# Worked example: choosing from crystals of three elements by formation energy

Here we search 13 crystals of three elements for a formation energy of −0.755 eV/atom, allowing 0.100 eV/atom either way. Every calculation is a PBE+U run in VASP 6.6.1, made for one candidate before moving on. Earlier calculations have provided the volume per atom for every candidate. These are collected in the following table.

```
candidate   structure  volume per atom (Å³)
CaNiF5           C2/c                  14.3
TiCo2O4          Imma                  11.0
EuGe6C8          Imm2                  14.2
Mn2CuF6      P4_2/mnm                  13.0
Eu5Ge2Bi2        Cmce                  33.5
Ti2VO5           Cmcm                  12.0
Mn5AgF12         Cmmm                  14.0
Gd2PbSe4        I-42d                  25.7
Rb2Co4O7         C2/m                  12.0
Gd3Al10Ga2       Imm2                  20.3
MgMn2F8          I422                  12.5
Gd4Se3N2         Pnnm                  23.4
Gd6Rh4Te15       C2/m                  28.4
```

Among crystals of three elements, a larger volume per atom has mostly gone with a higher formation energy in earlier results, and this guides which candidate to try. We begin with CaNiF5, and its formation energy is found to be −2.934 eV/atom. The target has not been reached, and so the next choice is Gd6Rh4Te15, with a larger volume per atom (28.4 Å³). This gives −1.104 eV/atom. From a linear estimate, a volume per atom of about 31.1 Å³ should hit the target. Of the remaining crystals, Eu5Ge2Bi2 is closest at 33.5 Å³, and its result is −0.707 eV/atom. Eu5Ge2Bi2 meets the target with −0.707 eV/atom, after three runs.